Search for a density target among crystals that contain vanadium

Problem: which of 10 crystals that contain vanadium has a density of 8.32 g/cm³ within 0.30 g/cm³? The density is calculated one candidate at a time with r2SCAN in the unnamed plane-wave code. Values of mean atomic mass, already known for all candidates, are as follows.

```
candidate         mean atomic mass (u)
Hf2TiVSi4 (Pmm2)                    71
V4W3 (I4/mmm)                      108
V2NO (P4/mmm)                       33
VMoSi4 (Cmmm)                       43
HfVWC2 (R3m)                        87
VMoGe3As (Cm)                       73
VPt2 (Immm)                        147
Nb2V (I4/mmm)                       79
NbVB (P3m1)                         52
Ti2VGe6 (C222)                      65
```

For crystals that contain vanadium, earlier results indicate that the density is mostly higher where the mean atomic mass is higher. The search uses this as a guide. Starting with VMoSi4, the calculated density is 5.52 g/cm³. Since the value lies below the target, Hf2TiVSi4 is chosen for its higher mean atomic mass of 71 u. It yields 7.45 g/cm³. A linear estimate gives about 84 u for the mean atomic mass required. Among the candidates not yet calculated, HfVWC2 is closest at 87 u. Its result is 12.09 g/cm³. A straight line through the last two results puts the target at a mean atomic mass of about 74 u. Of the crystals left, VMoGe3As comes nearest, with 73 u, and gives 8.18 g/cm³. With this result the crystal matches the target of 8.32 g/cm³ within the tolerance, and the search stops.